The task was to identify which of 11 crystals of space group P2/m has a mean nearest-neighbour distance of 2.603 Å within 0.030 Å. The mean nearest-neighbour distance was computed successively for individual candidates with SevenNet-0 in SevenNet 0.13.0.

Below, each candidate is listed together with its known mean atomic mass.

```
candidate   mean atomic mass (u)
Al3Cu5                     49.83
TiRe7                     168.92
Mg2ZnCd3O6                 45.60
ZrTaW2                    159.96
MgPbB4C4                   32.28
Mg4As2BrCl                 45.30
Sn6SeS5                    79.29
TaNb3O8                    48.97
Hf2SiGeO8                  48.81
Ni2PdPt                   104.72
EuScMn4P4                  54.06
```

Earlier results establish a tendency within crystals of space group P2/m: those with a higher mean atomic mass mostly have a larger mean nearest-neighbour distance. The candidates were chosen with this in mind.

1. The calculation for ZrTaW2, taken first, gives 2.770 Å.
2. To lower the result, we selected a crystal with a lower mean atomic mass: Ni2PdPt, at 104.72 u. Its calculation yields 2.627 Å.

This agrees with the target of 2.603 Å within the tolerance, so this crystal is the one sought, identified after two runs.